The aim is to identify, among 11 crystals that contain sulfur, one with a minimum direct gap of 3.05 eV within 0.09 eV. The candidates are calculated one after the other with G0W0@LDA in ABINIT. The structures used here had previously been relaxed with PBEsol. The candidates are listed below together with their mean atomic mass, which is already known.

```
candidate,structure,mean atomic mass (u)
Mg2TeS,P3m1,52.1
Ag4SO,P-43m,79.9
Na2S,P6_3/mmc,26.0
Cu4SO,P-43m,50.4
Cd2SeS,P-4m2,84.0
BaTiSO2,Pmm2,49.9
KLiS,P4/nmm,26.0
Sr2SeS,P4/mmm,71.6
ScCuS2,P3m1,43.2
K2S,P6_3/mmc,36.8
Zn3SeS2,P3m1,56.5
```

Among crystals that contain sulfur, earlier results indicate that the minimum direct gap is mostly smaller where the mean atomic mass is higher. The candidates are selected with this in mind. The first candidate is Cd2SeS, for which a minimum direct gap of 1.44 eV is obtained. A crystal with a lower mean atomic mass is needed because the last value is too low. The choice falls on Mg2TeS (mean atomic mass 52.1 u), which gives 2.60 eV. A straight line through the last two results places the target at a mean atomic mass of about 39.7 u. Of the candidates left, K2S comes nearest, with 36.8 u, and it gives 4.00 eV. From a straight line through the two most recent results, a mean atomic mass of about 47.2 u is expected to meet the target. The next candidate is BaTiSO2, whose mean atomic mass of 49.9 u comes closest, and the result is 3.04 eV. Since this value lies within the tolerance, the crystal is identified as the one that was sought, four runs having been made in all.